**Matching a set bulk modulus within a group of crystals of space group C2 that contain sulfur**

The task is to find a crystal among 13 crystals of space group C2 that contain sulfur whose bulk modulus is 48 GPa. A deviation of 2 GPa is allowed. We calculate one candidate after another with PET-OMAD-S in UPET. Earlier calculations give the volume per atom of every candidate. These values are listed below.

| candidate | volume per atom (Å³) |
|---|---|
| Zn2Cu4SiGeS8 | 17.9 |
| Zn2Cd4Te4SeS | 29.3 |
| In2Cu2Se3S | 23.2 |
| ZnHgSnSe2S2 | 25.2 |
| In2Ag2Te3S | 30.5 |
| In4SeS5 | 22.5 |
| Cd6TeSe3S2 | 27.8 |
| Hg6TeSe3S2 | 28.5 |
| Al2Cu2Se3S | 20.4 |
| AlGa3Ag4S8 | 20.9 |
| Al3GaAg4S8 | 20.7 |
| In2Au2Te3S | 29.6 |
| Li2In4Bi2SeS3 | 27.4 |

Among crystals of space group C2 that contain sulfur, a larger volume per atom mostly goes with a lower bulk modulus. This is known from earlier results. It guides the choice of candidates.

1. First comes In4SeS5. The calculated bulk modulus is 74 GPa.
2. This is too high. So we pick a crystal with a larger volume per atom: Hg6TeSe3S2, with 28.5 Å³. It gives 50 GPa.

The tolerance is met. We have found the crystal we were looking for.